## Finding the biaxial strain in the (010) plane that gives NiRuGe2 (P2_1) the wanted strain normal to the plane

To find out which biaxial strain in the (010) plane brought the strain normal to the plane of NiRuGe2 (P2_1) to −3.36 % (within 0.40 %), I did a series of calculations in SevenNet 0.13.0 with SevenNet-0. I was limited to runs at -3, -1.5, +1.5 and +3 %, so no intermediate settings were tried.

I started at +3 %, which gave −4.24 %. Since a crystal that is stretched in a plane usually gets thinner across it and the current value was too low, the next run went to −1.5 %. That run gave 3.19 %. Between −1.5 % and +3 % the result crossed the target, so I picked +1.5 % in that range. The result was −2.16 %. In the end there was no suitable setting. The target of −3.36 % fell between the results of +1.5 % and +3 %, adjacent settings whose values both lay outside the tolerance. The nearer one was +3 %, with −4.24 %, and a linear estimate placed the target near +2.4 %.

The table below lists every run from above, in the order it was made.

| strain (%) | normal strain (%) |
|---|---|
| 3 | −4.24 |
| −1.5 | 3.19 |
| 1.5 | −2.16 |